Question: which pressure gives MgTiO3 (R-3) a lattice parameter a of 5.0089 Å, to within 0.0040 Å? Runs with UPET at the PET-MAD-S 1.6 level settle it. The possible settings are 0, 2.5, 5 and 10 GPa, and no others.

First result: 5.0504 Å, at 0 GPa. 5 GPa is run next, because the value is too high and pressure usually shortens the lattice parameters. It gives 5.0098 Å. That meets the target: 5 GPa gives 5.0098 Å, after two runs.